### Strain along [110] under uniaxial stress as a means of setting the uniaxial stress of AlRu (CsCl type)

Using SevenNet and SevenNet-l3i5, a series of runs was performed on AlRu (CsCl type) to locate the strain along [110] under uniaxial stress at which its uniaxial stress equals 2.409 GPa within 0.300 GPa. Runs can be carried out at -1.6, -0.8, +0.8 and +1.6 % and at no other settings.

The value obtained at -1.6 %, the starting point, is -2.633 GPa.

So far the value is too low. It is known that more stretching needs more tensile stress. The search therefore continues with +0.8 %, and the result is 1.230 GPa.

A linear estimate from the last two results places the target near +1.53 %, so the next run is made at +1.6 %, yielding 2.430 GPa.

This value meets the target within the tolerance, and the search is therefore complete.

The table below lists each run described above, in the sequence in which it was performed.

| strain (%) | uniaxial stress (GPa) |
|---|---|
| -1.6 | -2.633 |
| 0.8 | 1.230 |
| 1.6 | 2.430 |